## Finding the pressure that gives InI (Cmcm) the wanted minimum direct gap

Our goal here: a minimum direct gap of 0.587 eV for InI (Cmcm), within 0.020 eV, by choosing the right pressure. All runs are done with PBEsol in Quantum ESPRESSO 7.5. Runs can only be done at the following settings: 0, 1, 2, 3 and 4 GPa.

We start at 0 GPa and get 0.932 eV. The first run used the setting at one end of the range, and its result was already too high. That leaves only the settings on one side, so the next run uses 1 GPa, which gives 0.813 eV. From the last two runs, a linear estimate puts the target at roughly 2.9 GPa. We run at 3 GPa, as close as we can get, and obtain 0.636 eV. A linear estimate from the last two runs points to about 3.6 GPa. We take 4 GPa, the closest available setting, and get 0.556 eV. Between 3 GPa and 4 GPa there is no further setting to try, and neither of them lands within the tolerance of the target. Of the two, 4 GPa comes closest with 0.556 eV. If we draw a straight line between the results, 0.587 eV is reached at about 3.6 GPa.